Target: a volume per atom of 25.334 Å³, within 0.600 Å³. The candidates are 9 crystals that contain hafnium. Their volume per atom is calculated one by one with LDA in SIESTA 5.4.2.

The table below gives the known mean atomic mass of each candidate.

| candidate | structure | mean atomic mass (u) |
|---|---|---|
| HfSn2O6 | I4/mmm | 56.9 |
| HfPI | P3m1 | 112.1 |
| ZrHfSe4 | P2_1/m | 97.6 |
| MgHfO3 | I4/mcm | 50.2 |
| HfSiO4 | I4_1/amd | 45.1 |
| HfPtTe4 | C2/m | 147.3 |
| CaHfAl2O6 | P4/mmm | 36.9 |
| Hf2Ti2NbN5 | R3m | 61.6 |
| HfSiTe | P4/nmm | 111.4 |

Among crystals that contain hafnium, a higher mean atomic mass mostly goes with a larger volume per atom. Earlier results show this. The choice of candidate follows from it.

The opening candidate is HfSn2O6, with a result of 10.790 Å³. The result is below the target. So a crystal with a higher mean atomic mass comes next: HfPtTe4, at 147.3 u. It yields 26.888 Å³. That is too high. The next candidate has a lower mean atomic mass. It is HfPI, with a mean atomic mass of 112.1 u. It gives 25.176 Å³. It matches the target of 25.334 Å³. The search stops after three runs.